Searching crystals of two elements for one with a wanted Debye temperature

The question was which of 12 crystals of two elements comes to a Debye temperature of 224 K, within 20 K. I calculated the Debye temperature one candidate at a time with PET-OMat-S in UPET 0.3.1. Each candidate's mean nearest-neighbour distance was already available from earlier calculations, and the table below lists them.

```
candidate           mean nearest-neighbour distance (Å)
BP (wurtzite)                                    1.9653
Pt3Ru (Cu3Au type)                               2.7780
Tl4C3 (R-3m)                                     2.3478
NbC (rock salt)                                  2.2523
Pt3Pb (Cu3Au type)                               2.9189
AuPd3 (Cu3Au type)                               2.8239
FeIr3 (Cu3Au type)                               2.6997
Co3C (R-3c)                                      1.8759
Co3Pd (Cu3Au type)                               2.5782
MoO3 (ReO3 type)                                 1.9074
PtSe (P4_2/mmc)                                  2.4598
NiPd5 (P-3m1)                                    2.6758
```

Earlier results for crystals of two elements show that those with a larger mean nearest-neighbour distance mostly have a lower Debye temperature, and I used this to guide the choice.

My first choice was MoO3, and its Debye temperature turned out to be 706 K. Since the result was above the target, I moved to Co3Pd, with a larger mean nearest-neighbour distance of 2.5782 Å, and got 435 K. This was too high, which called for a larger mean nearest-neighbour distance. I chose Pt3Pb at 2.9189 Å, and the result was 190 K. On a straight line through the previous two points the target falls at a mean nearest-neighbour distance of about 2.8716 Å. Taking the nearest candidate left, AuPd3 (2.8239 Å), gave 225 K. This is therefore the crystal the search was meant to find, reached after four runs.